Among 10 crystals of space group P-6m2, one with a density of 3.7 g/cm³, within 0.2 g/cm³, is sought. The density is obtained with PBE+D3(BJ) in the unnamed code, one candidate per run. Each candidate's mean atomic mass is known beforehand and is given in the table below.

```
candidate,mean atomic mass (u)
ScNbTe4,108.0
HfMoS4,67.1
TiTaSe4,90.8
GeSiC2,31.2
TaMoI2N2,93.1
GaAgSeS,72.2
VCoSe2S2,55.3
ReTeSe,130.9
Li2TaNbN2Cl2,48.3
VWMo2S8,56.9
```

In earlier results for crystals of space group P-6m2, the mean atomic mass and the density mostly rise together: a higher mean atomic mass comes with a higher density. This is used to select candidates.

For the first candidate, VWMo2S8, the density comes out as 5.5 g/cm³. To bring the value down, GeSiC2 is calculated next, with a lower mean atomic mass of 31.2 u. It yields 3.6 g/cm³. This crystal meets the target, which ends the search.